**Search over pressure for the lattice parameter a of Ca5Ga2As6 (Pbam)**

This search looks for the pressure at which the lattice parameter a of Ca5Ga2As6 (Pbam) comes to 11.1959 Å, to within 0.0070 Å. PBEsol calculations, run in GPAW. Only 0, 0.5, 1 and 2 GPa are open for calculation.

The first calculation, at 2 GPa, returns 11.1279 Å. As pressure usually shortens the lattice parameters, a value that is too low calls for a step toward 1 GPa. That run gives 11.1959 Å. At 1 GPa the result, 11.1959 Å, meets the target of 11.1959 Å.